Adjusting pressure to reach a target lattice parameter b for As (Cmce)

The question is which pressure brings the lattice parameter b of As (Cmce) to 10.732 Å, within 0.010 Å. It is answered by PBE+D3(BJ) calculations carried out with GPAW 26.7.0. Runs are available at 0, 0.5, 1 and 2 GPa and at no intermediate or further settings.

The run at 0 GPa is the first and gives 10.843 Å. It is known that pressure usually shortens the lattice parameters. With the current value too high, this points to 1 GPa as the next setting. The run gave 10.736 Å. Since this is close enough to 10.732 Å, the search is complete.